Calculations with TPSS in VASP are made one candidate at a time, to find which of 12 crystals that contain bromine has a mean nearest-neighbour distance of 2.6929 Å, within 0.0300 Å. The mean atomic mass of every candidate is already known and is listed below.

\begin{tabular}{lr}
\hline
candidate & mean atomic mass (u) \\
\hline
RbHgBr3 (cubic perovskite) & 105 \\
InBr (CsCl type) & 97 \\
Mg6As2PBr3 (R32) & 47 \\
TlBr (CsCl type) & 142 \\
RbGeBr3 (cubic perovskite) & 80 \\
Na2IBr (P4/mmm) & 63 \\
NaBr (rock salt) & 51 \\
RbBr (CsCl type) & 83 \\
RbPbBr3 (cubic perovskite) & 106 \\
RbSnBr3 (cubic perovskite) & 89 \\
K2PtBr6 (Fm-3m) & 84 \\
CsNaPdI2Br4 (I-4m2) & 93 \\
\hline
\end{tabular}

Earlier results for crystals that contain bromine show that those with a higher mean atomic mass mostly have a larger mean nearest-neighbour distance as well, which helps guide the choice.

1. To begin, K2PtBr6 is calculated. Its mean nearest-neighbour distance is 2.7769 Å.
2. Since the value is above the target, RbGeBr3 follows, its mean atomic mass of 80 u being lower. It returns 3.0136 Å.
3. That result for RbGeBr3 does not fit the rule of thumb, showing that more than mean atomic mass is at play. More candidates remain to be tried. Since the value is above the target, NaBr follows, its mean atomic mass of 51 u being lower. It returns 3.0055 Å.
4. Above the target, then. Next in line is Mg6As2PBr3, chosen for its lower mean atomic mass of 47 u, and it gives 2.6775 Å.

That matches the target of 2.6929 Å, so this crystal is the one sought.